## Finding the biaxial strain in the (0001) plane that gives GaIn3Se2S2 (P3m1) a target minimum direct gap

Which biaxial strain in the (0001) plane gives GaIn3Se2S2 (P3m1) a minimum direct gap of 1.62 eV, within 0.04 eV? We address this with GLLB-SC calculations in GPAW. Structural relaxation preceded these calculations and used PBE+D3(BJ). Calculations are available only at -4.5, -3, -1.5 and 0 %.

At 0 %, the first calculation yields 1.29 eV.

The opening run, at an extreme setting, returns too low a value. This leaves settings on one side only. With -1.5 %, the result is 1.64 eV.

With this result inside the tolerance, the search stops.

By interpolation, the setting for exactly 1.62 eV is about -1.41 %.